For Ni2SbAs (P-6m2), the change in volume per atom is to be brought to -4.27 % within 0.20 % by choosing the pressure. Runs use SevenNet-l3i5 in SevenNet 0.13.0. Runs are possible only at 2, 4, 6 and 8 GPa.

First run at 4 GPa: the result is -2.95 %. Too high. The direction is not yet known, so a second run is made at 8 GPa. It gives -5.52 %. On a linear estimate the target lies at about 6.1 GPa. The nearest setting that can be used is 6 GPa. It gives -4.28 %. This is close enough, and the search ends.